The task is to find, among 11 crystals that contain silicon, one with a formation energy of −0.52 eV/atom, give or take 0.05 eV/atom. Each candidate is calculated in turn with r2SCAN+D4 in VASP.

For every candidate, the mean atomic mass is already known:

| candidate | mean atomic mass (u) |
|---|---|
| SiO2 (P6_222) | 20.03 |
| ZnSiN2 (R3m) | 30.37 |
| SiTeS (Ima2) | 62.58 |
| Si3N4 (Fd-3m) | 20.04 |
| SrZnSi (P6_3/mmc) | 60.36 |
| LaZnSi (P6_3/mmc) | 77.46 |
| Si2Te3S (Cm) | 78.50 |
| Si3N4 (P6_3/m) | 20.04 |
| SiTe2 (Ibam) | 94.43 |
| Mg3ZnSi2 (Pn-3m) | 32.41 |
| Si3N4 (I-43d) | 20.04 |

Earlier results for crystals that contain silicon show a pattern. Those with a higher mean atomic mass mostly have a higher formation energy. That helps steer the search. The first calculation is for Si3N4 (P6_3/m). It yields −1.39 eV/atom. The result falls short. We turn to a crystal with a higher mean atomic mass: SrZnSi, at 60.36 u. Its result is −0.51 eV/atom. It lies within the tolerance, so this is the crystal that was sought. The search took two runs.